The aim is to find, among 17 crystals of space group P3m1 that contain sulfur, one with a Young's modulus of 60.0 GPa within 2.0 GPa. Candidates are calculated one after the other with LDA in CP2K.

For each candidate, the volume per atom from earlier calculations is given in the table.

```
candidate	volume per atom (Å³)
CdHg2Te2S	30.593
Ga4TeSe2S	24.256
Ga4Se3S	23.005
Al4Se3S	23.235
Cd2HgS3	24.519
Ga4TeSeS2	23.523
Ti2Se3S	19.409
Cd4TeSeS2	27.340
Sn4Se3S5	22.757
Mg2HgSeS2	24.319
In4TeSeS2	28.057
ZrSeS	22.368
Sn3SeS5	21.943
Ga3InS4	21.711
Zn5HgS6	19.600
Ga4Te2SeS	25.702
Cd2HgSeS2	25.534
```

The choice is guided by earlier results for crystals of space group P3m1 that contain sulfur, in which a larger volume per atom mostly coincides with a lower Young's modulus.

The first candidate is Al4Se3S, with a Young's modulus of 47.0 GPa. The result falls short of the target. The next candidate therefore has a smaller volume per atom: Zn5HgS6 (19.600 Å³), which gives 84.2 GPa. From a straight line through the two latest results, the target corresponds to a volume per atom of roughly 21.965 Å³. Among the remaining crystals, Sn3SeS5 (21.943 Å³) is closest. Its result is 62.6 GPa. A straight line through the last two results puts the target at a volume per atom of about 22.225 Å³. Of the remaining candidates, ZrSeS comes nearest (22.368 Å³) and gives 68.8 GPa. The result for ZrSeS moved away from the target, against the rule of thumb, so the volume per atom is not all that counts. The search continues. Being above the target, this calls for a larger volume per atom. Ga4Se3S, at 23.005 Å³, gives 49.1 GPa. This is too low, so a crystal with a smaller volume per atom is next: Sn4Se3S5, with a volume per atom of 22.757 Å³. It gives 59.8 GPa. This result lies within the tolerance, so this crystal is the one looked for.